To find the crystal among 12 crystals that contain boron whose volume per atom is 16.7 Å³, within 0.3 Å³, the candidates were calculated one by one with MACE at the MACE-MPA-0 level. Each candidate is listed below together with its mean atomic mass, which was known in advance.

| candidate | structure | mean atomic mass (u) |
|---|---|---|
| In5BN6 | Pmm2 | 55.7 |
| B6AsP2N3 | Cm | 20.3 |
| Ag4BN2Cl | P4/mmm | 63.2 |
| Al3BN4 | P-43m | 18.5 |
| Sc2AlBN4 | Pm | 23.0 |
| B2SbAs | R3m | 54.6 |
| BP | rock salt | 20.9 |
| GaBP2 | P3m1 | 35.6 |
| InB5Sb4N2 | P3m1 | 57.0 |
| MnCo2B | Pnma | 45.9 |
| Sc5B2N7 | C2/m | 24.6 |
| Pd2B | I4/mcm | 74.5 |

Since earlier results for crystals that contain boron show that a higher mean atomic mass generally comes with a larger volume per atom, this was used as a guide in the search. The first candidate is B2SbAs, whose volume per atom comes out as 16.2 Å³. The value is below the target, so the search moves to a candidate with a higher mean atomic mass. This is InB5Sb4N2, whose mean atomic mass is 57.0 u, and it gives 16.6 Å³. This meets the target of 16.7 Å³ within the tolerance, so the search ends with this crystal after two runs.